There are 8 crystals of four elements to choose from. The aim is an effective hole mass of 3.39 mₑ, within 0.08 mₑ. Candidates are calculated one after the other with LDA in GPAW 26.7.0.

The table below gives the band gap for each candidate. These values come from earlier calculations.

| candidate | structure | band gap (eV) |
|---|---|---|
| BeGaAgS3 | P-1 | 1.8 |
| LuNbSi2O8 | I-4m2 | 2.9 |
| GaBAsN | P-6m2 | 0.6 |
| BaSr3Li4P4 | C2/m | 1.0 |
| W3MoSe7S | P3m1 | 0.7 |
| CdPbSeS | R3m | 0.3 |
| ZrTi2GeO8 | Cm | 2.5 |
| Mg4ZnHgO6 | P-3m1 | 1.3 |

Earlier results for crystals of four elements help here. In them, band gap and effective hole mass mostly increase together. The choice of candidate follows from this.

First, BeGaAgS3 is calculated. Its effective hole mass is 1.33 mₑ.

Since the result is too low, the next candidate has a larger band gap. It is LuNbSi2O8, whose band gap is 2.9 eV. The calculation gives 3.35 mₑ.

This crystal meets the target within the tolerance. No further candidates are needed.